Goal: the biaxial strain in the (0001) plane where HfW3C2 (P6_3/mmc)'s mean nearest-neighbour distance comes to 2.2685 Å, within 0.0010 Å. Calculations are done with PET-OMAD-S in UPET 0.3.1. We can run the calculation at -2, -1, 0, +1 and +2 % only.

The first run is at -2 %. It gives 2.2601 Å.
The result is too low. Recall that stretching a crystal usually moves its atoms apart. We therefore try 0 % and get 2.2751 Å.
A straight line through the last two runs reaches the target at about -0.9 %. The nearest available setting is -1 %. It gives 2.2680 Å.
The value lies within the tolerance, so we stop.

All runs described above are listed here in order.

```
strain (%)  mean nearest-neighbour distance (Å)
-2                                       2.2601
0                                        2.2751
-1                                       2.2680
```